# In-plane stress of HfSiO4 (I4_1/amd) as a function of biaxial strain in the (001) plane

Calculations with OFR2 in VASP are used to find the biaxial strain in the (001) plane that gives HfSiO4 (I4_1/amd) an in-plane stress of −6.7 GPa, with a tolerance of 1.0 GPa. Runs are available at -3, -1.5, +1.5 and +3 % and at no intermediate or further settings.

Starting at +3 %, the calculated value is 10.6 GPa.

It is known that more stretching needs more tensile stress. With the current value too high, this points to −1.5 % as the next setting. The run gave −6.8 GPa.

This is within the tolerance, so the search ends after two runs.

Interpolated between the calculated points, the setting for exactly −6.7 GPa is about −1.47 %.